# Adjusting the share of Ti replaced by Nb to reach a set lattice parameter a in ZrTi2 (P-6m2)

To establish the share of Ti replaced by Nb that gives ZrTi2 (P-6m2) a lattice parameter a of 4.684 Å (tolerance 0.010 Å), a series of PET-OMAD-S calculations was performed with UPET. Runs are available at 0, 25, 50, 75 and 100 % and at no other settings.

At 25 %, the initial run gave a value of 4.740 Å.

The value is too high, and one point alone does not indicate the direction of the trend. A second run at 0 % gave 4.687 Å. With this value inside the tolerance, the search was concluded.